Searching crystals of three elements for a target minimum direct gap

The goal is a minimum direct gap of 2.61 eV, within 0.10 eV, among 8 crystals of three elements. We calculate candidates one by one with vdW-DF-C09 in SIESTA 5.4.2. We take the structures from an earlier relaxation with HSE06.

The following table gives the mean atomic mass, known in advance, for each candidate.

| candidate | mean atomic mass (u) |
|---|---|
| Ba3Se2S (Immm) | 100.33 |
| CaWO4 (I4_1/a) | 47.99 |
| Mg2PN3 (Cmc2_1) | 20.27 |
| Ca2PtO4 (Pbam) | 48.46 |
| ZnGeO3 (Pnma) | 37.20 |
| AlGaSe2 (I4/mcm) | 63.66 |
| ScVO4 (I4_1/amd) | 26.65 |
| Ba4P2O (Cmce) | 89.61 |

Among crystals of three elements, a higher mean atomic mass mostly goes with a smaller minimum direct gap, according to earlier results. This guides which candidate we try.

1. We begin with Ba3Se2S and obtain a minimum direct gap of 2.45 eV.
2. We need a higher result, so we take Ba4P2O, with a lower mean atomic mass of 89.61 u. The calculation gives 1.17 eV.
3. Ba4P2O moves the result away from the target, which shows the limits of the mean atomic mass as a guide. Since the value is too low, we try AlGaSe2, which has a lower mean atomic mass (63.66 u). It gives 0.28 eV.
4. The result for AlGaSe2 moves away from the target, against the rule of thumb, so the mean atomic mass does not decide everything. Since the value is too low, we try ScVO4, which has a lower mean atomic mass (26.65 u). It gives 2.67 eV.

The search therefore ends with this crystal as the one we are looking for.